Adjustment of share of Ni replaced by Co for a prescribed volume per atom of Ni3RuSi8 (Pm-3m)

The share of Ni replaced by Co at which the volume per atom of Ni3RuSi8 (Pm-3m) comes to 13.674 Å³, within 0.020 Å³, is sought. Calculations were performed with PBE in VASP. No settings other than 0, 33.3, 66.7 and 100 % were considered in the calculations.

The first run, at 66.7 %, gives 13.523 Å³.

This is too low, and the direction cannot be told from one run, so a second run is made at 0 %, giving 13.806 Å³.

By a linear estimate from the last two runs, the target lies at about 31 %. The run is made at the nearest available setting, 33.3 %, and gives 13.671 Å³.

This value lies within the tolerance, so the search was concluded after three runs.